Among 13 crystals that contain lanthanum, we want the one whose Young's modulus lies within 9 GPa of 99 GPa. We calculate the Young's modulus for one candidate at a time with LDA, using VASP 6.6.1. Earlier calculations give the following values of formation energy for the candidates:

\begin{tabular}{lrr}
\hline
candidate & structure & formation energy (eV/atom) \\
\hline
BaLaFe2O6 & Fm-3m & -2.5601 \\
La3Y & Cu3Au type & 0.0074 \\
LaSc3 & Cu3Au type & 0.0877 \\
LaScAlBiO6 & R3 & -3.2221 \\
LaLuO3 & P3m1 & -3.8887 \\
LaY3Se4 & Pm-3m & -1.9139 \\
LaGe3 & Cu3Au type & -0.5100 \\
LaCuO2 & R-3m & -2.5634 \\
La2YAlO6 & R-3 & -3.7572 \\
LaSn3 & Cu3Au type & -0.6533 \\
LaScO3 & P-6m2 & -3.5563 \\
La2ScAlO6 & P4/mmm & -3.7465 \\
LaSc3B & Pm-3m & -0.0097 \\
\hline
\end{tabular}

Earlier results for crystals that contain lanthanum show that those with a higher formation energy mostly have a lower Young's modulus. We use this to guide the choice of the next candidate.

Starting with LaScAlBiO6, we obtain 217 GPa. Since the value is too high, the next choice is LaSn3, whose formation energy of -0.6533 eV/atom is higher. It yields 89 GPa. Since the value is too low, the next choice is LaY3Se4, whose formation energy of -1.9139 eV/atom is lower. It yields 93 GPa. This crystal meets the target of 99 GPa within the tolerance, so it is the one we were looking for, found after three runs.